We look for the share of Pd replaced by Ru that brings the longitudinal speed of sound of Pd (fcc) to 5.499 km/s (tolerance 0.100 km/s), calculating with PBEsol in Quantum ESPRESSO 7.5. Only the settings 0, 25, 50, 75 and 100 % are available for runs.

The search begins at 0 %, with a result of 4.776 km/s.

Since the first run already sat at the end of the range and fell short of the target, only settings on one side are left. Next is 50 %: 6.001 km/s.

From a linear estimate the target lies at about 30 %. Running at the nearest setting, 25 %, yields 5.505 km/s.

With this result inside the tolerance, the search is complete.